## The pressure at which BaTe (rock salt) attains a specified band gap

At which pressure does the band gap of BaTe (rock salt) reach 1.266 eV, within 0.007 eV? This is determined here through PBEsol calculations in GPAW 26.7.0. The admissible settings are limited to 0, 0.5, 1 and 2 GPa.

The first run, at 0 GPa, gives 1.407 eV.

An extreme setting was used for the first run, and the resulting value exceeded the target. The remaining settings all lie on one side of it. Of these, 1 GPa came next and gave 1.337 eV.

From the last two runs, a linear estimate puts the target at approximately 2.01 GPa. The nearest setting that can be used is 2 GPa, which gives 1.270 eV.

The target is thereby reached within the tolerance, which ends the search after a total of three runs.